Calculations with PBEsol, performed in ABINIT, are used to locate the share of Rb replaced by Cs at which Rb2Se3 (Cmc2_1) has a lattice parameter c of 7.745 Å, within 0.020 Å. Calculations are available only at the following settings: 0, 25, 50, 75 and 100 %.

The search begins at 25 %, where the result is 7.828 Å. This is too high, and a single run does not show which way to go, so a second run is made at 75 %. It gives 7.992 Å. The step took the value further from the target, so 0 %, on the opposite side, is tried next. It returns 7.733 Å. The value is acceptably close to 7.745 Å, and no further runs are required. If the value is interpolated between runs, 7.745 Å itself corresponds to roughly 3.2 %.

All runs mentioned in the preceding account appear in the table below, listed in the order in which they were performed.

```
share replaced (%)  c (Å)
25                  7.828
75                  7.992
0                   7.733
```